# Tuning the lattice parameter a of AlGaCoPd (P4mm) by pressure

The aim is to find the pressure at which the lattice parameter a of AlGaCoPd (P4mm) reaches 2.8483 Å, within 0.0020 Å. This is determined from PBEsol calculations in VASP. The available settings are limited to 0, 2, 4, 6 and 8 GPa.

The search begins at 0 GPa, which gives 2.8806 Å.

The value so far is too high. Since pressure usually shortens the lattice parameters, the next setting is 2 GPa, which gives 2.8690 Å.

A straight line through the last two runs reaches the target at about 5.6 GPa. The nearest available setting is 6 GPa, which gives 2.8484 Å.

This meets the target within the tolerance. The search ends after three runs.